## AlAgTe2 (I-42d): finding the right biaxial strain in the (100) plane for a target density

Take AlAgTe2 (I-42d). Which biaxial strain in the (100) plane gives it a density of 5.289 g/cm³, to within 0.010 g/cm³? We'll find out by running PET-MAD-S 1.6+D3(BJ) in UPET 0.3.1. We can't pick any setting we like. We can run at -3, -1.5, 0, +1.5 and +3 %, and only there.

Start with -1.5 %. It comes out at 5.436 g/cm³. The last value was too high. We know stretching a crystal usually lowers its density. That tells us the side to search. +1.5 % is next, and it gives 5.325 g/cm³. A linear estimate from the last two runs says about +2.5 %. Closest available is +3 %. It gives 5.284 g/cm³. This one is within the tolerance. So we are finished. It took three runs.